The task is to find the biaxial strain in the (001) plane that brings the density of BaPd2AsP (P4/mmm) to 7.120 g/cm³. A deviation of up to 0.010 g/cm³ is accepted. We use PBEsol in GPAW. We can compute results at 0, +1, +2 and +3 %, and at no other setting.

The search begins at +1 %, with a result of 7.266 g/cm³. A value that is too high calls for a change of setting. Since stretching a crystal usually lowers its density, the change went toward +2 %. This gave 7.197 g/cm³. By a linear estimate from the last two runs, the target lies near +3.1 %. The closest setting is +3 %. Its result is 7.115 g/cm³. This matches the target within the tolerance, so the search ends after three runs.